The biaxial strain in the (001) plane is varied until the density of ZrTi2MoC4 (C2/m) equals 6.374 g/cm³ to within 0.007 g/cm³. Each run is a calculation with PBE in Quantum ESPRESSO 7.5. The set of admissible settings is restricted to -1.5, -1, -0.5 and 0 %.

The search begins at 0 %, where the result is 6.325 g/cm³. The present value is too low. As stretching a crystal usually lowers its density, the appropriate next setting is -1 %. The calculation at this setting gives 6.418 g/cm³.

A linear estimate based on the last two results places the target near -0.53 %. The run is made at the closest available setting, -0.5 %, and yields 6.371 g/cm³. This result is within the tolerance, and the search ends after three runs.